**Finding a target elastic constant C13 among crystals of space group P3m1**

This search looked among 11 crystals of space group P3m1 for one with an elastic constant C13 of 89 GPa, within 4 GPa. Candidates were calculated one after another using PET-OMAD-S in UPET 0.3.1.

Before the search, the volume per atom of each candidate was already known from earlier calculations:

| candidate | volume per atom (Å³) |
|---|---|
| Al3Ga2BP6 | 18.84 |
| ZrHf2C2N | 12.11 |
| Ga2AsP | 21.36 |
| Ge2SnSe2S | 22.54 |
| In4SbAs3 | 29.80 |
| MgCdS2 | 23.64 |
| Mg3Zn3TeS5 | 22.34 |
| TiVMoN3 | 9.17 |
| HfTi2SiC4 | 12.87 |
| TiAlCu | 14.35 |
| Si7Ge | 20.31 |

Earlier results for crystals of space group P3m1 showed that those with a larger volume per atom mostly had a lower elastic constant C13. This guided the choice of candidates.

1. First, Ga2AsP was calculated, giving 30 GPa.
2. Since the value was too low, TiAlCu was calculated next, as its volume per atom of 14.35 Å³ was smaller. The result was 70 GPa.
3. The straight line through the two latest results met the target at a volume per atom of about 11.02 Å³, and ZrHf2C2N, at 12.11 Å³, was the nearest candidate left. It gave 142 GPa.
4. A linear estimate from the last two results placed the target near a volume per atom of 13.76 Å³. The closest remaining candidate was HfTi2SiC4, at 12.87 Å³, which gave 135 GPa.

No crystal was found. Over four runs, the computed values, together with the search rule, narrowed the expected volume per atom to the range from 12.87 Å³ to 14.35 Å³. No untried candidate lay in this range. The closest computed value was 70 GPa, for TiAlCu.